The task was to find which of 11 crystals that contain selenium had a band gap of 2.0 eV, within 0.1 eV. The band gap was calculated with r2SCAN+D4 in VASP for one candidate at a time. The crystal structures used here had been relaxed beforehand with PBEsol.

The known mean atomic mass of the candidates is listed in the next table.

```
candidate	structure	mean atomic mass (u)
Cd3Se3O10	P2_1	46
Zn2Cd5Se6S	R3m	86
Al2Se3	R-3c	58
Be2SeS	P-4m2	32
NaLiSe2	P6_3/mmc	47
Cd4HgSe5	R3m	105
NaSbSeO	R3m	60
Cd3Te2Se	C2	112
Cd4TeSe3	P6_3mc	102
Zn3Hg2SeS4	Imm2	80
Cs2SiSe4	C2/m	87
```

Earlier results showed a trend for crystals that contain selenium: those with a higher mean atomic mass mostly had a smaller band gap. This guided which candidate was tried.

The first calculation was for Cd4TeSe3, and the result was 1.1 eV.

Since the result was below the target, I moved to a lower mean atomic mass and took Zn3Hg2SeS4 (80 u). This gave 1.0 eV.

Against the rule of thumb, Zn3Hg2SeS4 took the result further from the target. The mean atomic mass was clearly not the only thing that counted, and the search went on. Because the result was too low, the search turned to a lower mean atomic mass. Al2Se3, with a mean atomic mass of 58 u, gave 2.0 eV.

This was the crystal that was being looked for, so the search ended.